This section searches 12 crystals of space group P4/mmm for one with a band gap of 5.04 eV within 0.20 eV. Each candidate's band gap is calculated in turn with HSE06@PBE, using GPAW 26.7.0. Each structure had already been relaxed with r2SCAN, and these calculations were performed on the resulting geometries.

The table below lists the known mean atomic mass of each candidate.

\begin{tabular}{lr}
\hline
candidate & mean atomic mass (u) \\
\hline
Li2BrCl & 32.31 \\
HfSnSO2 & 72.25 \\
Sr2TaAlO6 & 47.92 \\
Li6BrClO2 & 18.90 \\
SrCa2AsBr3 & 68.92 \\
SrCaZr2O6 & 40.61 \\
MgCdO2 & 42.18 \\
LaLuAl2O6 & 46.38 \\
TaPbNO2 & 86.83 \\
CsPbIF2 & 101.00 \\
K2TaNbO6 & 44.80 \\
CaZrAl2O6 & 28.13 \\
\hline
\end{tabular}

For crystals of space group P4/mmm, previous results indicate that the band gap is mostly smaller where the mean atomic mass is higher, and the search makes use of this. First to be calculated is SrCa2AsBr3, with a band gap of 2.34 eV. The value falls short of the target, so the next candidate should have a lower mean atomic mass. Li2BrCl, at 32.31 u, gives 6.82 eV. Linear estimate from the last two results: mean atomic mass about 46.86 u. Closest remaining candidate: LaLuAl2O6, at 46.38 u. Result: 4.94 eV. With this the search is complete after three runs: this is the crystal required.